Which biaxial strain in the (0001) plane brings the volume per atom of Zr2HfN3 (P-6m2) to 11.816 Å³, within 0.010 Å³? PBEsol calculations in GPAW give the answer. The only available settings are -0.5, 0, +0.5 and +1 %.

The search starts at 0 %, which gives 11.632 Å³. Stretching a crystal usually gives it more volume. With the current value too low, the next setting is +1 %, which yields 11.814 Å³. With this result inside the tolerance, the search is complete.